The question is which biaxial strain in the (010) plane brings the in-plane stress of Si3GeO8 (P2/m) to 8.63 GPa, within 1.00 GPa. It is answered by PBEsol calculations carried out with VASP. Runs are available at -2, -1, +1 and +2 % and at no intermediate or further settings.

The run at -2 % is the first and gives -10.97 GPa. It is known that more stretching needs more tensile stress. With the current value too low, this points to -1 % as the next setting. The run gave -5.17 GPa. A linear estimate from the last two results gives about +1.4 %. The closest setting that can be used is +1 %, and it gives 4.54 GPa. The straight line through the two most recent results crosses the target at about +1.8 %. At +2 %, the nearest setting available, the result is 8.44 GPa. This is sufficiently close to the target of 8.63 GPa, so the search ends after four runs.